We search for the biaxial strain in the (010) plane that brings the density of MgPb2Se2S (Immm) to 6.83 g/cm³ within 0.02 g/cm³, using PBEsol in VASP. We can run calculations only at 0, +1, +2 and +3 %.

A first calculation at 0 % returns 6.94 g/cm³. The current result is too high, and stretching a crystal usually lowers its density. The search therefore tries +1 % next and obtains 6.82 g/cm³. The result lies within the tolerance, which ends the search after two runs. Interpolation places exactly 6.83 g/cm³ at about +0.92 %.